Question: which share of Mg replaced by Cd gives KMgF3 (cubic perovskite) a band gap of 2.67 eV, to within 0.20 eV? Runs with VASP at the LDA level settle it. These calculations use structures relaxed with r2SCAN. Runs are available only at 0, 33.3, 66.7 and 100 %.

The run at 0 % comes first and gives 7.06 eV. With the first run at an extreme setting and its value too high, the search can only continue to one side. 66.7 % gives 3.92 eV.

From a straight line through the last two runs, the estimate is 93 %. The run at 100 %, nearest to it, gives 2.78 eV. That matches 2.67 eV within tolerance, so the search stops here, after three runs.